Finding the pressure that gives RbKBrF (Pmmm) a desired minimum direct gap

At which pressure does the minimum direct gap of RbKBrF (Pmmm) come to 5.98 eV, within a tolerance of 0.01 eV? To answer this, a series of HSE06@PBE calculations was run in GPAW 26.7.0. The calculations start from crystal structures that had already been relaxed with PBEsol. Calculations are available only at 0, 1, 2 and 3 GPa, so the answer can be given only in terms of these settings.

A first calculation at 0 GPa gives a value of 5.82 eV. The opening run used a setting at the limit of the range, and its value turned out to be too low. This left only one side of the range open, so the search moved on to 1 GPa, where the value was 5.89 eV. A linear estimate from the two latest runs gives about 2.3 GPa for the target, and the nearest available setting, 2 GPa, produces 5.98 eV. The result is thus within the tolerance, which concludes the search after three runs.